A search through crystals of space group P4mm for a given longitudinal speed of sound

One of 17 crystals of space group P4mm is wanted with a longitudinal speed of sound of 2.9 km/s, within 0.2 km/s. Candidates are calculated one at a time with MACE-MPA-0, using MACE 0.3.16. Earlier calculations already provide the mean nearest-neighbour distance of each candidate, listed in the table below.

```
candidate   mean nearest-neighbour distance (Å)
MnAl2Mo3                                   2.61
TiAlCoRh                                   2.56
Sr2ZrHfO6                                  2.20
TaNbRu3W                                   2.70
TaCo3Ru3Mo                                 2.62
Al2CoRu                                    2.53
Ta4PBr                                     2.73
CsRbICl                                    3.43
SrTaRu2Si2                                 2.59
NiPdGe2                                    2.48
VWSi2Ge2                                   2.58
NiCuPtMo9                                  2.72
FeNi4Pd2Pt                                 2.55
TiCr2WC2                                   1.97
AlInCoRu                                   2.60
TiNi3Ru3Mo                                 2.59
Al3NiPtRu                                  2.56
```

Among crystals of space group P4mm, the mean nearest-neighbour distance and the longitudinal speed of sound tend to move in opposite directions in earlier results, so a larger mean nearest-neighbour distance points to a lower longitudinal speed of sound. This helps decide where to look.

The calculation begins with AlInCoRu and returns 5.2 km/s. Being too high, the result points towards a larger mean nearest-neighbour distance, so Ta4PBr is tried next. Its mean nearest-neighbour distance is 2.73 Å, and it yields 3.0 km/s. With that, the target of 2.9 km/s is met within the tolerance, and the search has found its crystal after two runs.